**Identifying films with (100) faces with a target surface energy**

Which of 13 films with (100) faces has a surface energy of 2.34 J/m², within 0.08 J/m²? To answer this, the surface energy is calculated candidate by candidate at the PET-OMat-S+D3(BJ) level using UPET. Earlier calculations provide the mean nearest-neighbour distance for every candidate, as summarised in the following table.

```
candidate        crystal structure    film  mean nearest-neighbour distance (Å)
ZnHg4Te5(100)                 Imm2   6.7 Å                                 2.74
TaP2(100)                     C2/m   7.7 Å                                 2.40
Ba2CdAs2(100)               Cmc2_1   4.6 Å                                 2.84
Hg5Te3Se2(100)                  C2  15.4 Å                                 2.66
SnO2(100)                   rutile  12.0 Å                                 2.06
Ag2S(100)                     Cmcm   7.0 Å                                 2.45
Ga3Sb2As(100)                I-4m2   4.2 Å                                 2.54
TiO2(100)                     Pbcn   6.9 Å                                 1.85
ZrO2(100)                 P4_2/nmc   8.9 Å                                 2.06
MgSiN2(100)                 Pna2_1  13.2 Å                                 1.79
MgSb2O6(100)              P4_2/mnm   9.5 Å                                 1.98
GaAlP2(100)                  P-4m2  17.3 Å                                 2.35
AlGa2SbAs2(100)              I-4m2   4.2 Å                                 2.46
```

In the case of films with (100) faces, earlier work shows that a larger mean nearest-neighbour distance is largely associated with a lower surface energy, and the search is steered accordingly. The initial calculation, for GaAlP2(100), returns a surface energy of 1.10 J/m². As this falls short of the target, a crystal with a smaller mean nearest-neighbour distance is chosen next: MgSiN2(100), with 1.79 Å, which gives 2.34 J/m². The result agrees with 2.34 J/m² within the tolerance, so this crystal is the one sought.